Which of the indium-doped crystals meets a target substitution energy

Among 12 indium-doped crystals, one with a substitution energy of 3.5 eV within 0.3 eV is the goal. We compute the substitution energy candidate by candidate with PBEsol in VASP.

Previous calculations fix the distance to the site's neighbours of every candidate. The table below gathers these results.

| candidate | crystal structure | defect | mean distance to neighbours (Å) |
|---|---|---|---|
| Hf3N4 | Fd-3m | In-doped, cell of 28 atoms | 2.15 |
| ZnGa2O4 | spinel | In-doped, cell of 28 atoms | 2.08 |
| Cd2HgS3 | P3m1 | In-doped, cell of 36 atoms | 2.50 |
| CaSiO3 | P-1 | In-doped, cell of 30 atoms | 2.01 |
| SnPb | R-3m | In-doped, cell of 32 atoms | 3.37 |
| V3Ge | Pm-3n | In-doped, cell of 32 atoms | 2.73 |
| Co4Si3Ge | R3 | In-doped, cell of 32 atoms | 2.63 |
| Li2Cr3TeO8 | R-3m | In-doped, cell of 28 atoms | 2.17 |
| BaTi2PbO6 | I4mm | In-doped, cell of 30 atoms | 2.10 |
| HfTiO4 | Pmc2_1 | In-doped, cell of 24 atoms | 2.10 |
| MgGePb2N4 | I-4 | In-doped, cell of 32 atoms | 2.16 |
| MgCu4Sn | F-43m | In-doped, cell of 24 atoms | 2.96 |

Earlier results for indium-doped crystals show that those with a larger distance to the site's neighbours mostly have a lower substitution energy, and this guides the choice of the next candidate.

The first candidate is In-doped Li2Cr3TeO8, and its substitution energy is 1.4 eV. To raise the result, the next candidate is In-doped ZnGa2O4, whose distance to the site's neighbours of 2.08 Å is smaller. It gives 1.5 eV. Too low, so we pick a crystal with a smaller distance to the site's neighbours. The choice is In-doped CaSiO3, at 2.01 Å, which gives 7.8 eV. This search ends without success. Judging by the guiding rule and the results to date, the wanted crystal should show a distance to the site's neighbours from 2.01 Å to 2.08 Å. The candidates not yet tried all lie outside that interval. The closest value comes from In-doped ZnGa2O4: 1.5 eV.